The task was to find a crystal with a mean nearest-neighbour distance of 2.4099 Å, within 0.0100 Å, among 10 crystals of space group P-3m1 that contain cobalt. Calculations used PBEsol in VASP, one crystal after another.

Each candidate came with a known mean atomic mass, shown below.

```
candidate    mean atomic mass (u)
CoIr                        125.6
FeCoPd                       73.7
MnFe3Co2                     56.7
ZnCoTe2                      94.9
CoAuSn2                     123.3
CoPtRuSi6                    58.2
MnCoS2                       44.5
Mn3Ga2Co6Si                  57.2
MnCo6                        58.4
AlCo2Ge2                     58.0
```

Among crystals of space group P-3m1 that contain cobalt, a higher mean atomic mass had mostly gone with a larger mean nearest-neighbour distance in earlier results. We used this to choose.

ZnCoTe2 was calculated first. The mean nearest-neighbour distance was 2.6181 Å. This was too high. We picked MnCoS2, with a lower mean atomic mass of 44.5 u. The result was 2.2938 Å. We drew a straight line through the last two results. It reached the target at a mean atomic mass of about 62.5 u. The closest remaining candidate was MnCo6 (58.4 u). It gave 2.4091 Å. This crystal met the target of 2.4099 Å. The search ended.